The aim is to find the pressure at which In2Co (Fddd) has a lattice parameter b of 9.1731 Å, within 0.0200 Å. Each run is an r2SCAN calculation in the unnamed plane-wave code. A run can be set up at 0, 2.5, 5, 7.5 and 10 GPa, but not at any other setting.

The first setting is 0 GPa, and it gives 9.4870 Å. So far the result is too high. It is known that pressure usually shortens the lattice parameters. This points to 5 GPa as the next setting, which gives 9.3041 Å. A straight line through the last two points crosses the target at about 8.6 GPa. Of the available settings, 7.5 GPa is nearest. It gives 9.2276 Å. Drawing a straight line through the last two results puts the target near 9.3 GPa. The next run is at 10 GPa, the nearest setting available, and gives 9.1595 Å. That lies within the tolerance around the target of 9.1731 Å. The search stops here.